Calculations in VASP 6.6.1 with HSE06 are used here. They should find the biaxial strain in the (100) plane at which HfPtS4 (P2/m) reaches a band gap of 1.260 eV, within 0.006 eV. All structures come from an earlier relaxation with PBE+D3(BJ). The choice of settings is fixed. Calculations can be done at -1, 0, +1 and +2 %, and at no other values.

At 0 %, the first run gives 1.316 eV.

That is too high. One run does not show which way to go. So a second run follows at +1 %. It gives 1.259 eV. The result matches 1.260 eV within the tolerance. We stop here.